Worked example: which of the crystals that contain germanium has the wanted density

The task is to find, among 9 crystals that contain germanium, a crystal with a density of 3.95 g/cm³, within 0.10 g/cm³. The density is computed for one candidate after another, using PBEsol in the unnamed code. The following table lists the mean atomic mass of each candidate, which is known beforehand.

| candidate | structure | mean atomic mass (u) |
|---|---|---|
| SiGe2Sn5 | R3m | 95.86 |
| TiTaSi3Ge | C222 | 64.28 |
| Pt2SiGe | P2_1/m | 122.72 |
| Si3Ge | R3m | 39.22 |
| Si5Ge4C | Imm2 | 44.30 |
| Zr2Ti2SiGe | Amm2 | 63.15 |
| Ge2SnTe3 | I4/mmm | 107.80 |
| GeC3O8 | C2 | 19.72 |
| GeBi2Te4 | I-4m2 | 143.00 |

Earlier results for crystals that contain germanium show a trend. Those with a higher mean atomic mass mostly have a higher density. We use this to guide the choice.

The search begins with Pt2SiGe, which gives 13.10 g/cm³. We are above the target. We therefore move to a lower mean atomic mass. The candidate GeC3O8 has 19.72 u and gives 3.70 g/cm³. The last result lies below the target. We pick Si3Ge, since its mean atomic mass of 39.22 u is higher. Its result is 3.16 g/cm³. The result for Si3Ge moved away from the target. This goes against the rule of thumb. Clearly the mean atomic mass is not all that counts. We continue the search. We are below the target. We therefore move to a higher mean atomic mass. The candidate Si5Ge4C has 44.30 u and gives 3.98 g/cm³. The value matches the target within the tolerance. This crystal is the one sought, found after four runs.